For BaCa3O4 (C2/m), the biaxial strain in the (010) plane is sought that yields a band gap of 2.867 eV, with a tolerance of 0.004 eV. Answers are obtained from PBE+D3(BJ) calculations carried out with CP2K. Calculations could be carried out only at -2.25, -1.5, -0.75 and 0 %.

A first calculation is made at 0 %, giving 2.917 eV.

A result that is too high at the outermost setting leaves only one direction open. The subsequent run therefore used -0.75 %, for which the value was 2.893 eV.

A linear estimate from the last two runs gives about -1.56 %. The nearest setting that can be used is -1.5 %, yielding 2.865 eV.

This value lies within the tolerance, and the search therefore ends after three runs.

For reference, the complete sequence of runs is given in the following table.

<table>
<tr><th>strain (%)</th><th>band gap (eV)</th></tr>
<tr><td>0</td><td>2.917</td></tr>
<tr><td>-0.75</td><td>2.893</td></tr>
<tr><td>-1.5</td><td>2.865</td></tr>
</table>